ZnCuSe2 (R3m): search over biaxial strain in the (0001) plane for a target in-plane stress

Goal: an in-plane stress of -2.467 GPa (within 0.200 GPa) for ZnCuSe2 (R3m), to be reached by adjusting the biaxial strain in the (0001) plane. All runs used r2SCAN in VASP 6.6.1. Only the settings -2, -1, +1 and +2 % were available for runs.

The first run, at +1 %, gave 1.238 GPa.

Result too high. Because more stretching needs more tensile stress, the search moved to -1 %, which returned -1.216 GPa.

A linear estimate placed the target at about -2.0 %. The run was made at -2 % instead, as the nearest possible setting, and gave -2.443 GPa.

The search ended here, since the result was inside the tolerance. Total: three runs.